This search asks which pressure gives H4C9N2O (C2/m) a lattice parameter c of 3.561 Å, to within 0.010 Å. Each step is a vdW-DF3-opt2 calculation in Quantum ESPRESSO. Only the settings 0, 1, 2 and 4 GPa are available for calculation.

At 4 GPa, the calculation returns 3.400 Å. The current value is too low. It is known that pressure usually shortens the lattice parameters, so the search shifts to 2 GPa and finds 3.494 Å. A linear estimate from the last two results points to about 0.6 GPa. We run the closest setting, 1 GPa, and get 3.561 Å. The value falls inside the tolerance around the target, which ends the search after three runs.